This search looks for the biaxial strain in the (100) plane at which the maximum zone-centre phonon frequency without LO shift of CdSiAs2 (I-42d) equals 391 cm⁻¹ within 1 cm⁻¹. Each run is an r2SCAN calculation in the unnamed code. Runs are possible at -1, 0, +1 and +2 %, and at no settings outside this list.

My first run is at +1 % and gives 380 cm⁻¹. Too low so far. I need a second point to see the direction, and the run at +2 % gives 375 cm⁻¹. Drawing a straight line through the last two points, I expect the target at about −1.2 %. The run at −1 %, the nearest setting, gives 391 cm⁻¹. With that, the target is met and no further runs are needed.